Target: a minimum direct gap of 0.34 eV (tolerance 0.01 eV) for GaInP2 (P3m1), to be reached by adjusting the strain along [0001] under uniaxial stress. Method PW91, code GPAW 26.7.0. Calculations are limited to 0, +1.2, +2.4 and +3.6 %.

A first calculation at 0 % yields 0.47 eV.

Because the first run sat at the edge of the range and its value was too high, the search can only move in one direction. +1.2 % is next and yields 0.42 eV.

From the last two runs, a linear estimate gives roughly +3.1 %. The closest setting that can be used is +3.6 %. It yields 0.25 eV.

The last two results, joined by a straight line, reach the target at about +2.3 %. At +2.4 %, the nearest available setting, the result is 0.34 eV.

This matches the target within tolerance. Four runs in total.